Pressure as a means of setting the lattice parameter a of Ba2ZrTiO6 (P4/mmm)

The aim is to find the pressure that brings the lattice parameter a of Ba2ZrTiO6 (P4/mmm) to 4.1011 Å with a tolerance of 0.0040 Å. Calculations are carried out at the rigid-ion Morse level in LAMMPS. The search is restricted to the discrete settings 0, 3, 6 and 12 GPa.

At 12 GPa, the first run returns 4.0641 Å. The present value is too low. Because pressure usually shortens the lattice parameters, the appropriate next setting is 3 GPa, and this yields 4.1236 Å. A straight line through the last two runs reaches the target at approximately 6.4 GPa. The nearest available setting, 6 GPa, gives 4.1022 Å. The target is reproduced within the tolerance, and the search terminates at this point.